### Tuning the lattice parameter a of HfTa3O8 (R-3) by pressure

Using SevenNet-0 in SevenNet, we search for the pressure that gives HfTa3O8 (R-3) a lattice parameter a of 7.3885 Å, within 0.0010 Å. Calculations were possible only at 0, 1.5, 3 and 4.5 GPa.

At 0 GPa, the first calculation gives 7.3970 Å. The value so far is too high. Since pressure usually shortens the lattice parameters, the next setting should lie on the side that corrects this, so we try 1.5 GPa, which gives 7.3879 Å. Since the result now agrees with the target within the tolerance, no further runs are needed.